**Matching a wanted density of states near the Fermi level among crystals that contain zirconium**

The search covers 9 crystals that contain zirconium, looking for one with a density of states near the Fermi level of 0.31 states/eV per atom, within 0.01 states/eV per atom. Each candidate is calculated separately with PBEsol in FLEUR. The structures themselves come from an earlier relaxation with r2SCAN. What is known in advance is the mean atomic mass of each candidate, given in the following table.

| candidate | mean atomic mass (u) |
|---|---|
| ZrCu2Si2 (I4/mmm) | 55 |
| ZrTaWN3 (P3m1) | 83 |
| Zr2Hf3N5 (R-3m) | 79 |
| ZrTiTaSi6 (P2) | 54 |
| BaZrN2 (R-3m) | 64 |
| Zr2HfTiN4 (P2/m) | 58 |
| ZrWC (P3m1) | 96 |
| LuYZrTa (Pmm2) | 134 |
| ZrTa3C4 (Cmmm) | 85 |

Earlier results for crystals that contain zirconium show that those with a higher mean atomic mass mostly have a higher density of states near the Fermi level. This guides the choice of the next candidate.

1. The first candidate is ZrTaWN3, with a density of states near the Fermi level of 0.45 states/eV per atom.
2. Since the result is too high, the search turns to Zr2Hf3N5, whose mean atomic mass is lower at 79 u. Its result is 0.33 states/eV per atom.
3. That is too high, so the next candidate should have a lower mean atomic mass: Zr2HfTiN4, at 58 u. It gives 0.39 states/eV per atom.
4. The result for Zr2HfTiN4 moved away from the target, against the rule of thumb, so mean atomic mass is not all that counts. The search continues. Since the result is too high, the search turns to ZrTiTaSi6, whose mean atomic mass is lower at 54 u. Its result is 0.30 states/eV per atom.

That is close enough to the target to end the search, after four runs, with this crystal.